We look for the pressure at which ZnCdSeS (P3m1) has a maximum zone-centre phonon frequency without LO shift of 447 cm⁻¹, within 1 cm⁻¹. All runs use Stillinger-Weber in LAMMPS. At present, runs can be done only at 0, 1, 2 and 4 GPa.

The first result, at 2 GPa, is 436 cm⁻¹. Too low. One point gives no direction, so the second run is at 1 GPa, giving 430 cm⁻¹. By a straight line through the last two points, the target lies near 3.8 GPa. At 4 GPa, the closest available, the result is 447 cm⁻¹. The result meets the target of 447 cm⁻¹ within tolerance, and the search is complete.